The longitudinal speed of sound of crystals that contain mercury and the choice of a candidate

The search is for a crystal among 11 crystals that contain mercury whose longitudinal speed of sound is 3.47 km/s, within 0.04 km/s. Candidates are calculated one at a time with PET-OMat-S in UPET. Earlier calculations give the mean nearest-neighbour distance of each candidate, as listed below.

```
candidate,structure,mean nearest-neighbour distance (Å)
Zn3HgSe4,P-4m2,2.52
Ga2HgSe4,I-4,2.50
HgPdPb4,I422,3.08
Zn4HgTe5,I-4,2.70
HgPbTe2,P4/mmm,3.19
Hg5TeSe2S2,C222,2.68
Cd3HgSeS3,P3m1,2.59
KHgCO3F,P-6m2,1.81
NaAlHg2S4,I-42m,2.41
Hg2Pd,P4/mmm,2.84
Cd3HgSe2S2,Pm,2.61
```

Among crystals that contain mercury, a larger mean nearest-neighbour distance has mostly gone together with a lower longitudinal speed of sound in earlier results, and the choice of candidates follows this trend.

1. The first candidate is Cd3HgSeS3, whose longitudinal speed of sound comes out as 3.65 km/s.
2. The result is too high. The next candidate therefore has a larger mean nearest-neighbour distance: Zn4HgTe5, at 2.70 Å, which gives 3.35 km/s.
3. By a linear estimate, a mean nearest-neighbour distance of about 2.66 Å should meet the target. Among the remaining crystals, Hg5TeSe2S2 lies nearest with 2.68 Å. Its result is 2.88 km/s.
4. The value for Hg5TeSe2S2 departs from the target, which the rule of thumb did not predict. The mean nearest-neighbour distance is thus not all that counts, and the search proceeds. To raise the value, a crystal with a smaller mean nearest-neighbour distance is needed. Cd3HgSe2S2, with 2.61 Å, gives 3.49 km/s.

The value matches 3.47 km/s within the tolerance, so this is the crystal sought.